This section looks for a refractive index of 1.919 among 14 crystals of space group C222 that contain oxygen, with a tolerance of 0.030. Calculations use PBEsol in VASP 6.6.1 and are done one by one.

For each candidate, the band gap from earlier calculations is shown in the table.

| candidate | band gap (eV) |
|---|---|
| La4Te2SO3 | 1.85 |
| HfSi3O8 | 4.79 |
| Hf2CO6 | 4.39 |
| Ti2GeO6 | 3.75 |
| ZrTiGe2O8 | 2.85 |
| ZrGe2SnO8 | 2.10 |
| TiGe2O6 | 4.10 |
| Ge3SnO8 | 1.73 |
| HfSi2GeO8 | 3.52 |
| HfTi3O8 | 2.27 |
| HfSi2O6 | 4.96 |
| GeSn3O8 | 1.33 |
| TiSi2O6 | 4.21 |
| TiC2O6 | 2.75 |

For crystals of space group C222 that contain oxygen, a larger band gap mostly goes with a lower refractive index. The choice of candidate follows this. First candidate: GeSn3O8. Result: 2.053. The value is above the target, so we pick a larger band gap. La4Te2SO3 has 1.85 eV and gives 2.769. For La4Te2SO3, the value moved the wrong way. The band gap is therefore not the only factor. The search goes on. To bring the value down, a crystal with a larger band gap is chosen. This is HfSi2O6 (4.96 eV), which gives 1.583. From a straight line through the last two points, the target lies near a band gap of 4.08 eV. We take TiGe2O6, at 4.10 eV, and get 1.720. The linear estimate for the band gap is about 2.85 eV. ZrTiGe2O8 comes closest among the remaining candidates, at 2.85 eV. Result: 2.196. A linear estimate from the last two results gives a band gap of about 3.58 eV. The closest remaining candidate is HfSi2GeO8 (3.52 eV), which gives 1.944. This crystal is the one that was looked for.